**A hunt through crystals of space group P-4m2 for a given shear modulus**

The search covers 11 crystals of space group P-4m2. The goal is a shear modulus of 77.8 GPa, within 3.0 GPa. One by one, candidates get a PBE calculation in VASP 6.6.1.

For each candidate, the mean nearest-neighbour distance comes from earlier calculations. They are listed here.

| candidate | mean nearest-neighbour distance (Å) |
|---|---|
| Ga2AsP | 2.421 |
| AlGaIn2As4 | 2.547 |
| Zn2SO | 2.126 |
| Al2Ga3InN6 | 1.960 |
| AlBN2 | 1.703 |
| ZnCdSe2 | 2.546 |
| Cu2SeO | 2.104 |
| Si3C | 2.068 |
| Rb3K3Ag2O2 | 2.975 |
| Ga2SbP | 2.497 |
| InCuTe2 | 2.674 |

Among crystals of space group P-4m2, a larger mean nearest-neighbour distance mostly goes with a lower shear modulus, according to earlier results. The search uses this to pick the next candidate.

The first candidate is Ga2AsP. Its shear modulus comes out at 45.6 GPa. The result is below the target. We turn to a crystal with a smaller mean nearest-neighbour distance: Zn2SO, at 2.126 Å. Its result is 35.5 GPa. Against expectation, Zn2SO moved the value away from the target. The mean nearest-neighbour distance is only part of the story. We keep looking. To bring the value up, we need a smaller mean nearest-neighbour distance. Al2Ga3InN6 has 1.960 Å and gives 94.3 GPa. A straight line through the last two results puts the target at a mean nearest-neighbour distance of about 2.007 Å. Of the crystals left, Si3C comes closest, at 2.068 Å. It gives 79.8 GPa. This is the crystal the search was looking for.